At which pressure does the mean nearest-neighbour distance of K5AuI2O2 (Pbam) come to 2.606 Å, within 0.005 Å? The question is addressed by calculations with WC, carried out in SIESTA 5.4.2. Because the runs were restricted to 0, 1, 2 and 4 GPa, intermediate settings are not considered here.

A first calculation is made at 1 GPa and gives 2.631 Å. Given that pressure usually brings the atoms closer together, and that the present value is too high, the setting 4 GPa follows. Its result is 2.567 Å. A linear estimate based on the last two results gives about 2.2 GPa. At 2 GPa, the nearest available setting, the value is 2.606 Å. The result is close enough to the target value of 2.606 Å, so the search ends after three runs.